# Tuning the lattice parameter c of Si5Ge6Pb (P3m1) by pressure

At which pressure does the lattice parameter c of Si5Ge6Pb (P3m1) come to 20.16 Å? The tolerance is 0.01 Å. Runs are done with MACE-MPA-0 in MACE 0.3.16. The available settings are 0, 0.5, 1 and 1.5 GPa. No others can be run.

Run 1, at 1.5 GPa: 20.05 Å. Pressure usually shortens the lattice parameters. The value so far is too low. So 0.5 GPa is tried next. It gives 20.12 Å. By a straight line through the last two results, the target lies near -0.07 GPa. 0 GPa is the closest setting available. It yields 20.16 Å. This is within the tolerance. The search ends here.

Below is the full list of runs, kept in the order they were made.

| pressure (GPa) | c (Å) |
|---|---|
| 1.5 | 20.05 |
| 0.5 | 20.12 |
| 0 | 20.16 |